Which of 12 crystals of space group R3m that contain phosphorus has a minimum optical phonon frequency of 41 cm⁻¹, within 4 cm⁻¹? The candidates are calculated one by one with PBEsol in CP2K.

Values of the volume per atom, known from earlier calculations, are tabulated below for all candidates.

| candidate | volume per atom (Å³) |
|---|---|
| SrSnPCl | 29.03 |
| GaTlAsP | 25.33 |
| AlPN2 | 10.48 |
| GaBAsP | 17.06 |
| KPO3 | 17.17 |
| Cs4CdAsP | 46.65 |
| ScGaAsP | 24.49 |
| In2Ni3PBr | 16.54 |
| Al2AsP | 22.10 |
| B2PN | 8.80 |
| BaSnPCl | 31.34 |
| AlInBiP | 29.05 |

In earlier results for crystals of space group R3m that contain phosphorus, the volume per atom and the minimum optical phonon frequency mostly move in opposite directions: a larger volume per atom goes with a lower minimum optical phonon frequency. This is used to select candidates. The search begins with In2Ni3PBr, which gives 87 cm⁻¹. As the value exceeds the target, the next candidate is chosen with a larger volume per atom. This is ScGaAsP (24.49 Å³), which yields 41 cm⁻¹. Having reached the target after two runs, the search ends with this crystal.